What strain along [001] under uniaxial stress gives W3MoO12 (P4/mmm) the volume per atom we want?

We want the strain along [001] under uniaxial stress at which W3MoO12 (P4/mmm) has a volume per atom of 13.458 Å³, to within 0.020 Å³, and we find it with PBEsol calculations in VASP 6.6.1. Only -3, -2, -1 and 0 % are available as settings for the runs.

The search opens at 0 %, with a result of 13.759 Å³. With the current value too high, we can use a simple physical fact. Stretching a crystal usually gives it more volume. Following this, the search moves to −1 % and obtains 13.641 Å³. The linear estimate from the last two runs is about −2.6 %. The nearest setting to that is −3 %, and the run there gives 13.405 Å³. The target lies between the results at −3 % and −1 %, so the next run is at −2 %, in between. It gives 13.523 Å³. The search ends without a match. Settings −3 % and −2 % sit next to each other and bracket the target of 13.458 Å³, but both results miss it by more than the tolerance. Of the two, −3 % comes closer, with 13.405 Å³. Drawing a straight line between them puts the target at roughly −2.6 %.